Target: band gap of Bi3AsSe6 (single layer) equal to 0.548 eV (tolerance 0.008 eV). Varied: strain along a shortest lattice vector under uniaxial stress. Method: PBE, CP2K. The permitted settings are 0, +1.2, +2.4 and +4.8 %. No other values can be requested.

A first calculation at 0 % gives 0.618 eV. The search started at an end of the setting range. That run gave a value above the target, so the remaining candidates all lie on one side of it. +2.4 % is next and gives 0.549 eV. This value meets the target within the tolerance, and the search is finished after two runs.